Among 10 crystals of four elements, we looked for one with a formation energy of -0.700 eV/atom, within 0.090 eV/atom. The formation energy was calculated with r2SCAN in GPAW 26.7.0, candidate by candidate.

The mean atomic mass was already known for every candidate. It is listed below.

```
candidate   structure  mean atomic mass (u)
AlInSbAs        P-4m2                 84.62
Hf2Ti3C2N3       Imm2                 56.66
MgTi2ZnO6        C2/c                 28.14
Mg3Zn4CdO8         Pm                 35.93
Ti2PtMoSi4         Pm                 62.39
GeSnSb2Te5         Cm                119.21
In2CdGeO6       P-6m2                 51.07
TiSi2SnO8        Pmmm                 29.23
Ni2Sb2PCl        P2_1                 71.22
Cd6TeSe4S          Cm                 95.83
```

The choice followed earlier results for crystals of four elements. In these, the formation energy was mostly higher where the mean atomic mass was higher.

MgTi2ZnO6 was calculated first. The formation energy was -2.828 eV/atom.

Below the target. A crystal with a higher mean atomic mass was needed. We took Cd6TeSe4S (95.83 u), which gave -0.723 eV/atom.

This crystal met the target of -0.700 eV/atom. The search ended.